Share of Ca replaced by Cd needed for a given effective electron mass in CaCO3 (Pnma)

We look for the share of Ca replaced by Cd that brings the effective electron mass of CaCO3 (Pnma) to 0.99 mₑ, within 0.06 mₑ, using PBE calculations in CP2K 2026.2. All calculations use structures relaxed earlier with r2SCAN. The accessible settings are limited to 0, 25, 50, 75 and 100 %.

First run: 100 %, giving 0.62 mₑ. With the first run at the edge of the range already too low, the remaining candidates all lie on one side. The next is 75 %, with 0.73 mₑ. A linear estimate from the last two runs gives about 16 %. The next run uses the nearest setting, 25 %, and gives 1.12 mₑ. The last two runs give a linear estimate of about 42 %. At 50 %, the nearest available setting, the result is 0.84 mₑ. Neither 25 % nor 50 %, which are neighbours, gives a result within the tolerance of the target, although 0.99 mₑ lies between their results. The best is 25 % at 1.12 mₑ. Interpolating linearly gives about 37 % for the target.